**Matching the maximum zone-centre phonon frequency without LO shift of Al4AsP3 (Amm2) to a goal through the biaxial strain in the (001) plane**

At what biaxial strain in the (001) plane does the maximum zone-centre phonon frequency without LO shift of Al4AsP3 (Amm2) come to 433 cm⁻¹, within 1 cm⁻¹? Calculations with LDA in VASP 6.6.1 answer this. The available settings are limited to -3.6, -2.4, -1.2 and 0 %.

Our first try is at 0 %, which gives 431 cm⁻¹.
The first run already used a setting at one end of the range, and its result came out too low. That leaves only the settings on one side, so the next run uses -1.2 %, which gives 437 cm⁻¹.
Neither -1.2 % nor 0 %, which are neighbours among the settings, gives a result within the tolerance, although the target of 433 cm⁻¹ lies between their results. The closest is 0 %, with 431 cm⁻¹. A straight line between the two points reaches the target at about -0.4 %.